We look for a crystal with a band gap of 2.097 eV, within 0.100 eV. There are 10 crystals that contain oxygen to choose from. Each candidate is calculated on its own, with PBE in Quantum ESPRESSO. For each candidate, the mean nearest-neighbour distance is known from earlier work. Here are the values.

```
candidate     structure  mean nearest-neighbour distance (Å)
YTaPb2O6         P4/mmm                                 2.20
SiO2             P3_121                                 1.63
ScTaSn2O6        P4/mmm                                 2.15
Cd4B3SbO10           Cm                                 1.66
ScPb2BiO6          Amm2                                 2.15
SrLi8CdB4O12       P2/m                                 1.65
Ba2ScNbO6        P4/mmm                                 2.18
Y2O3               R-3m                                 2.06
La3Al2FeO9       P4/mmm                                 2.07
LaYGa2O6         P4/mmm                                 2.09
```

Which candidate comes next? For crystals that contain oxygen, earlier results help. A larger mean nearest-neighbour distance there mostly means a smaller band gap.

For La3Al2FeO9, the first candidate, the band gap is 0.000 eV.

The value is below the target. So the next crystal should have a smaller mean nearest-neighbour distance. Cd4B3SbO10 has 1.66 Å, and it gives 1.760 eV.

From the last two points, a straight line suggests a mean nearest-neighbour distance near 1.58 Å. We take SiO2, which has 1.63 Å. The result is 5.707 eV.

The result is too high, so we go to a larger mean nearest-neighbour distance. The next candidate is SrLi8CdB4O12 (mean nearest-neighbour distance 1.65 Å). We get 3.575 eV.

The search ends here without a match. From the results so far and the search rule, the wanted crystal should have a mean nearest-neighbour distance between 1.65 Å and 1.66 Å. No untried candidate lies in that range. The closest result was for Cd4B3SbO10, with 1.760 eV.